The aim is to find the pressure that brings the volume per atom of Sb (R-3m) to 28.2 Å³, to within 0.2 Å³. Each run is a calculation with PBE in VASP 6.6.1. Calculations are available only at 0, 1.5, 3 and 6 GPa.

At 3 GPa, the first calculation gives 29.6 Å³.
So far the value is too high. It is known that pressure lowers the volume per atom, and this points to 6 GPa as the next setting. The calculation there gives 28.1 Å³.
That is close enough to the target of 28.2 Å³, and the search stops here.
An interpolation between runs places exactly 28.2 Å³ at about 5.80 GPa.